## Picking one of the crystals of space group P2 to match a longitudinal speed of sound

Among 13 crystals of space group P2, I searched for a longitudinal speed of sound of 5.6 km/s within 0.1 km/s, running PBEsol in VASP for one candidate at a time. Known beforehand for each candidate is its mean atomic mass:

```
candidate   mean atomic mass (u)
Si2GeSnO8                  31.29
SiSn3O8                    42.68
LuTa2InO8                  64.97
MgZnW2O8                   48.78
MgZnTe2O8                  39.41
YScTaNbO8                  44.64
ZrHfGe2O8                  45.25
ZnCdW2O8                   56.12
LuScTa2O8                  59.15
MgZnMo2O8                  34.13
ZrHfTiSiO8                 39.47
Sc2TaNbO8                  40.98
Si3SnO8                    27.58
```

In crystals of space group P2, the mean atomic mass and longitudinal speed of sound have mostly moved in opposite directions in earlier results: a higher mean atomic mass, a lower longitudinal speed of sound. That is used to pick the next candidate.

I started with LuTa2InO8. Result: 5.3 km/s. Below target, so the next candidate has a lower mean atomic mass: LuScTa2O8 at 59.15 u. It gives 5.5 km/s. That is close enough to 5.6 km/s to be within the tolerance, so this crystal is the one sought.